### Adjusting share of Li replaced by Cd to set the density of Li3Ag3Sn2 (Pmm2)

The aim was a density of 6.506 g/cm³ for Li3Ag3Sn2 (Pmm2), with a tolerance of 0.090 g/cm³, reached by varying the share of Li replaced by Cd. All runs were done in VASP 6.6.1 at the PBE level. Runs were available for 0, 16.7, 50, 83.3 and 100 %, and only for these.

At 83.3 %, the starting point, the result was 8.193 g/cm³.
A second run was made at 16.7 %, because the value was too high and one run did not show the direction. This run gave 6.968 g/cm³.
A further step in the same direction, to 0 %, gave 6.555 g/cm³.
This lay close enough to 6.506 g/cm³, and the search was ended after three runs.